**Screening crystals of space group Im-3m for a target maximum atomic spin moment**

The aim is to find, among 9 crystals of space group Im-3m, a crystal whose maximum atomic spin moment is 4.57 μB, to within 0.20 μB. Candidates are calculated one after the other using PBE+U in VASP 6.6.1.

For each candidate, the volume per atom is known from earlier calculations:

```
candidate   volume per atom (Å³)
Ni3SbF12                    15.2
Fe3SbF12                    16.4
Gd3Ni6Si2                   15.6
Ni3AsF12                    14.4
Ni3NF12                     13.7
Ni3PF12                     13.9
K4MgNi3F12                  13.4
Ni3BiF12                    15.9
Gd4MgGa12                   20.2
```

Among crystals of space group Im-3m, a larger volume per atom has mostly gone with a larger maximum atomic spin moment in earlier results. That is a useful guide for picking the next candidate. The search starts with Ni3AsF12, which gives 1.72 μB. Too low. Moving to a larger volume per atom, the next choice is Fe3SbF12 (16.4 Å³), which yields 4.43 μB. This crystal is within the tolerance, and the search is complete.